We look for a crystal among 13 crystals of three elements with an effective hole mass of 0.661 mₑ. A deviation of up to 0.070 mₑ is accepted. Each candidate is calculated separately with CP2K at the optB88-vdW level. Before these calculations, all structures had been relaxed with PBE.

Earlier calculations cover the band gap of each candidate. The values are collected in this table.

| candidate | band gap (eV) |
|---|---|
| Si4GeC5 (R3m) | 1.6 |
| BaClF (P4/nmm) | 5.4 |
| Sr3Ti2O7 (I4/mmm) | 1.9 |
| Sc5Al3N8 (P2/m) | 0.6 |
| CdPbTe2 (P3m1) | 0.3 |
| ScTaO4 (P2_1/c) | 3.7 |
| InBN2 (R3m) | 0.8 |
| Al5AgS8 (F-43m) | 1.3 |
| CsAu2I3 (Cmcm) | 1.4 |
| Al3InAs4 (R3m) | 0.8 |
| ZrTiO4 (Pmn2_1) | 2.1 |
| MgZn5O6 (P31m) | 1.1 |
| Mg2Pb3Se5 (I4/mmm) | 0.7 |

Among crystals of three elements, a larger band gap mostly goes with a larger effective hole mass. This comes from earlier results. It helps us pick the next candidate. For CsAu2I3, the first candidate, we get 1.354 mₑ. The result is above the target. The next candidate should have a smaller band gap. We take CdPbTe2, whose band gap is 0.3 eV, and get 0.685 mₑ. The result is close enough to the target. So this crystal is the one we wanted.